### Looking for the strain along the line at right angles to a shortest lattice vector under uniaxial stress that gives InSe (single layer) the wanted band gap

This search looks for the strain along the line at right angles to a shortest lattice vector under uniaxial stress that brings the band gap of InSe (single layer) to 1.94 eV (tolerance 0.01 eV). Calculations use HSE06@PBE in GPAW. The crystal structures were relaxed beforehand with PBE. The available settings are limited to -1.6, -0.8, 0, +0.8 and +1.6 %, and the answer must be sought among these.

Run 1 at 0 % gives 2.00 eV.
Too high so far. To see which direction helps, a second run at -0.8 %: 2.06 eV.
A straight line through the last two runs hits the target at about +0.80 %. The nearest available setting is +0.8 %, which gives 1.94 eV.
That matches 1.94 eV within the tolerance. Search finished.